Crystals of space group Pm: selection by band gap

Among 11 crystals of space group Pm, we look for one with a band gap of 1.929 eV ± 0.100 eV. Candidates are calculated one by one with HSE06@PBE in GPAW 26.7.0. The geometries come from a prior relaxation with r2SCAN.

The table lists the known mean atomic mass of each candidate.

```
candidate,mean atomic mass (u)
Al3Ga2InSb6,88.8
Al5GaSb4As2,70.1
Zn4Cd4Te5Se3,99.1
SiGe4SnN8,39.2
MgCd3S4,61.2
K4ZnHgCl8,50.4
Ga7InAs8,75.1
Si5Ge6Sn,57.9
Cs3RbAs4O8,57.0
Al2GaInP4,45.3
Ga2AsP,61.3
```

For crystals of space group Pm, a higher mean atomic mass has mostly gone with a smaller band gap in earlier results, and the choice follows this. First candidate: Zn4Cd4Te5Se3, with 1.308 eV. The result is below the target. A lower mean atomic mass is needed, so Al3Ga2InSb6 (88.8 u) comes next and gives 1.116 eV. Against the rule of thumb, the result for Al3Ga2InSb6 lies further from the target. Mean atomic mass alone does not decide the outcome, and the search goes on. To raise the result, the next crystal has a lower mean atomic mass: Ga7InAs8, 75.1 u, giving 0.986 eV. Ga7InAs8 moved the result away from the target, against the rule of thumb. So mean atomic mass is not all that counts. The search continues. To raise the result, the next crystal has a lower mean atomic mass: Ga2AsP, 61.3 u, giving 1.912 eV. That is the crystal we were looking for, found after four runs.